Which pressure gives YAlO3 (R32) the lattice parameter c we want

So for YAlO3 (R32), we're looking for the pressure where the lattice parameter c comes out at 13.53 Å, within 0.02 Å. The runs are PBEsol, done in VASP 6.6.1. Runs are possible at 0, 2, 4, 6 and 8 GPa. That's the full list.

At 0 GPa, the result is 13.77 Å. That's our starting point. So far the value is too high. We know that pressure usually shortens the lattice parameters. So the next setting is 4 GPa. It gives 13.61 Å. Put a straight line through those two points. The target sits at roughly 6.0 GPa. We run 6 GPa, the nearest setting, and get 13.54 Å. That is within the tolerance. We stop here.

Let's put all the runs in one table, first to last.

```
pressure (GPa)  c (Å)
0               13.77
4               13.61
6               13.54
```